**Pressure and the mean nearest-neighbour distance of MnCdO2 (R-3m)**

This section asks one question. What pressure gives MnCdO2 (R-3m) a mean nearest-neighbour distance of 2.27 Å, within 0.01 Å? Runs with PBE in VASP settle it. The available settings are 0, 5, 10 and 15 GPa. No others can be used.

The first run, at 15 GPa, gives 2.21 Å. The value so far is too low. It is known that pressure usually brings the atoms closer together. The next run therefore used 5 GPa and gave 2.25 Å. The last two runs suggest, on a straight line, about 0.0 GPa. So the next run is at 0 GPa, the nearest setting. It gives 2.27 Å. This matches the target within the tolerance, so the search ends after three runs.

Each run is listed in the table below, in sequence.

```
pressure (GPa)  mean nearest-neighbour distance (Å)
15                                             2.21
5                                              2.25
0                                              2.27
```